The task is to find the pressure that gives CuH4C5SN3 (P2_1) a minimum direct gap of 2.39 eV. The result may differ from the target by 0.01 eV. Each run uses HSE06 in VASP 6.6.1. Before these calculations, the structures were relaxed with another method. That method was r2SCAN+D3(BJ). We can run calculations at the following settings only: 0, 2, 4 and 6 GPa.

We begin with a run at 0 GPa. This gives 2.53 eV.
With the starting setting at the edge of what is available and its result above the target, the search can only proceed in one direction. It moves to 2 GPa, where the calculation returns 2.44 eV.
The last two runs define a straight line. That line meets the target at about 3.1 GPa. The next run is at the nearest available setting, 4 GPa, and gives 2.39 eV.
This value is close enough to 2.39 eV. The search ends after three runs.